Our question: at what biaxial strain in the (001) plane does the volume per atom of MgAl2S4 (spinel) reach 18.81 Å³, within 0.01 Å³? We answer it with PBEsol calculations in GPAW. Our choice is limited to -0.5, 0, +0.5 and +1 %. Any other setting is outside what we can compute.

We start at 0 %. The result is 18.74 Å³.
Physics tells us that stretching a crystal usually gives it more volume. The value is too low, so we step to +1 %. The result is 18.86 Å³.
From a straight line through the last two results, we expect the target near +0.58 %. The nearest setting on offer is +0.5 %. There we get 18.80 Å³.
This is within the tolerance, and the search ends. In total we made three runs.